Finding a target density among crystals that contain tin

To find which of 14 crystals that contain tin reaches a density of 6.0 g/cm³ within 0.1 g/cm³, the density is calculated for one candidate after another with LDA in CP2K.

For all candidates, the mean atomic mass is known beforehand:

```
candidate             mean atomic mass (u)
Si3Sn3N8 (Cc)                         39.5
Ca2Sn (antifluorite)                  66.3
Si2GeSn2CN8 (Pm)                      35.0
ZrSnSe4 (P3m1)                        87.6
TiSnO4 (Cmmm)                         38.4
Sn2Pb3Te3Se2 (Imm2)                  140.0
SnPbTeSe (P2_1/m)                    133.1
ZnSnSbP (Cc)                          84.2
SnSb (Pmna)                          120.2
ZnAg2SnS4 (Pmn2_1)                    66.0
Si3Ge6SnPb2 (P31m)                    87.8
SnO2 (Pa-3)                           50.2
GeSn2TeSe3 (Cm)                       96.4
SnPb2TeS2 (Immm)                     120.8
```

Among crystals that contain tin, a higher mean atomic mass mostly goes with a higher density, according to earlier results. The search uses this. The search starts with Sn2Pb3Te3Se2, which gives 7.9 g/cm³. The result exceeds the target. Next is a crystal with a lower mean atomic mass, Si3Ge6SnPb2 (87.8 u), which gives 6.0 g/cm³. This is the crystal sought, and the search ends.